This search goes through 16 crystals that contain oxygen to find a density of 5.9 g/cm³ within 0.2 g/cm³. The calculations use AM05 in SIESTA, one candidate at a time. For all candidates, the mean atomic mass is known in advance, as listed below.

```json
[
  {"candidate": "Li3Hg2SbO6 (C2/m)", "mean atomic mass (u)": 53.3},
  {"candidate": "KLaTiO4 (P4/nmm)", "mean atomic mass (u)": 41.4},
  {"candidate": "Mg2SnO4 (spinel)", "mean atomic mass (u)": 33.0},
  {"candidate": "WMoO6 (P4/n)", "mean atomic mass (u)": 47.0},
  {"candidate": "Ba2NiMoO6 (Fm-3m)", "mean atomic mass (u)": 52.5},
  {"candidate": "Sc2GaInO6 (P-3m1)", "mean atomic mass (u)": 37.0},
  {"candidate": "NbSn2BiO6 (Amm2)", "mean atomic mass (u)": 63.5},
  {"candidate": "Na2PNO6 (Pm)", "mean atomic mass (u)": 18.7},
  {"candidate": "CdSO4 (Pmn2_1)", "mean atomic mass (u)": 34.7},
  {"candidate": "MgBi2O6 (C2/m)", "mean atomic mass (u)": 59.8},
  {"candidate": "GeO2 (Fd-3m)", "mean atomic mass (u)": 34.9},
  {"candidate": "Ta2O5 (Cmmm)", "mean atomic mass (u)": 63.1},
  {"candidate": "SrCuO2 (P4/mmm)", "mean atomic mass (u)": 45.8},
  {"candidate": "ZrO2 (rutile)", "mean atomic mass (u)": 41.1},
  {"candidate": "NbCrS2O10 (P4)", "mean atomic mass (u)": 26.4},
  {"candidate": "Sr2SeSO2 (R3m)", "mean atomic mass (u)": 53.0}
]
```

For crystals that contain oxygen, earlier results link the mean atomic mass to the density. Those with a higher mean atomic mass mostly have a higher density. The search makes use of this trend.

1. The search starts with GeO2, which gives 2.7 g/cm³.
2. Since the value is too low, MgBi2O6 is taken next for its higher mean atomic mass of 59.8 u. The result is 7.0 g/cm³.
3. A linear estimate gives a mean atomic mass of about 53.4 u. Among the remaining candidates, Li3Hg2SbO6 comes closest at 53.3 u. It gives 7.5 g/cm³.
4. Against expectation, the result for Li3Hg2SbO6 is further from the target. The mean atomic mass gives only a rough guide. Since the value is too high, ZrO2 is taken next for its lower mean atomic mass of 41.1 u. The result is 5.3 g/cm³.
5. A linear estimate from the last two results places the target near a mean atomic mass of 44.4 u. The closest remaining candidate is SrCuO2, at 45.8 u, which gives 5.8 g/cm³.

The result agrees with the target of 5.9 g/cm³ within the tolerance. This crystal is the one looked for.